My aim was to find the biaxial strain in the (0001) plane for which the in-plane stress of GaN (wurtzite) comes to 3.43 GPa with an accuracy of 0.60 GPa. I did this with PET-OMat-S+D3(BJ) in UPET 0.3.1. Runs were possible only at -1.5, -0.75, +0.75 and +1.5 %, so I had to choose from these values.

The first calculation was at -1.5 %, and the result was -6.55 GPa.

The value so far was too low. Since more stretching needs more tensile stress, I moved to +0.75 %, which gave 3.12 GPa. Since this lies within the tolerance, I took it as the final result and stopped.